Among 13 crystals that contain aluminium, we searched for one with a minimum direct gap of 3.4 eV to within 0.1 eV. Each candidate was calculated in turn with LDA as implemented in SIESTA 5.4.2. All structures were first relaxed with PBEsol, a method other than the one used here. For all candidates, the mean atomic mass is known in advance, as listed below.

```
candidate,structure,mean atomic mass (u)
GaAl3N4,R-3m,26
AlBAs2,P-4m2,47
ScAl2Ga2N5,R3m,31
Al2GaN3,I-4m2,28
Al3Ga2SbAs4,I-4m2,64
Li4TaAlO6,Amm2,28
Zn2Al2O5,P6_3/mmc,29
Al2GaInSb4,Cm,91
AlIn2N3,R3,50
AlBi3O6,R3,75
AlGa5N6,P3m1,38
AlInSn2O6,R3,48
Zn2Al3GaO8,Cm,29
```

Among crystals that contain aluminium, a higher mean atomic mass mostly goes with a smaller minimum direct gap, according to earlier results. We use this to guide the search.

1. For the first candidate, Zn2Al2O5, the minimum direct gap came out as 2.3 eV.
2. With the result below the target, we turned to GaAl3N4, whose mean atomic mass of 26 u is lower. It yielded 3.7 eV.
3. To lower the result, the next candidate needed a higher mean atomic mass. Al2GaN3, with 28 u, gave 3.4 eV.

It is therefore the crystal that was looked for. The search required three runs.